Finding the share of Sc replaced by Ga at which Sc2O3 (R-3c) reaches a target lattice parameter a

Calculations with AM05 in SIESTA were used to determine the share of Sc replaced by Ga at which Sc2O3 (R-3c) attains a lattice parameter a of 5.331 Å, within 0.010 Å. Within this study, runs can be made at 0, 25, 50, 75 and 100 % and at no other setting.

Our initial setting of 75 % gives 5.112 Å. The value falls short of the target, and with a single run the direction is unknown. At 50 %, a second calculation gives 5.196 Å.

The linear estimate from the last two runs is about 10 %. Choosing the nearest setting, 0 %, gives 5.329 Å. Since this result is within the tolerance, no further runs were needed. In total, the search took three runs.